The aim is to find, among 10 crystals of space group R3m, one with a density of states near the Fermi level of 0.648 states/eV per atom, to within 0.020 states/eV per atom. The density of states near the Fermi level is calculated with rMS-RPBEl in VASP, one candidate at a time. The crystal structures had been relaxed beforehand with r2SCAN. Listed below is the mean atomic mass of each candidate, known beforehand.

| candidate | mean atomic mass (u) |
|---|---|
| SrZrPI | 84 |
| Ga4SbAs4N | 71 |
| CoNiPtSi3 | 66 |
| Sr2LiPt | 94 |
| Sr2ZnPt | 109 |
| Sr2AgPt | 120 |
| AlGa4As4N | 62 |
| Sr2HgPt | 143 |
| Sr2CdPt | 121 |
| Ta2Nb2VC5 | 66 |

Earlier results for crystals of space group R3m show that those with a higher mean atomic mass mostly have a higher density of states near the Fermi level, which guides the choice.

Candidate one is Sr2ZnPt: 0.564 states/eV per atom. That is too low. The next candidate has a higher mean atomic mass: Sr2AgPt (120 u), which gives 0.639 states/eV per atom. That matches the target of 0.648 states/eV per atom within the tolerance, so this is the crystal looked for, found after two runs.